**Which pressure gives SiO2 (P4_12_12) the elastic constant C13 we want?**

The task is to find the pressure at which SiO2 (P4_12_12) has an elastic constant C13 of 7.9 GPa, within 1.0 GPa. I use PET-OMAD-S in UPET for the calculations. Runs are available at 0, 1.5, 3 and 6 GPa and at no other setting.

At 0 GPa, the first result is -8.4 GPa. My first run already used a setting at one end of the range, and its value came out too low. That leaves only settings on one side, so I try 3 GPa next. It gives 7.8 GPa. This meets the target of 7.9 GPa within the tolerance, and the search stops.